The task is to find the strain along [100] under uniaxial stress at which VMo4 (Fmmm) has a mean nearest-neighbour distance of 2.649 Å. A deviation of 0.001 Å is allowed. Each run uses PBE in Quantum ESPRESSO. Settings in between cannot be run. The allowed settings are -4.5, -3, -1.5 and 0 %.

We begin with 0 %. This gives 2.669 Å. The result so far is too high. We know that stretching a crystal usually moves its atoms apart. So the next run uses -3 %. It gives 2.654 Å. A linear estimate from the last two runs points to about -4.0 %. We take the nearest setting, -4.5 %. The result is 2.648 Å. The tolerance is met. The search took three runs in total.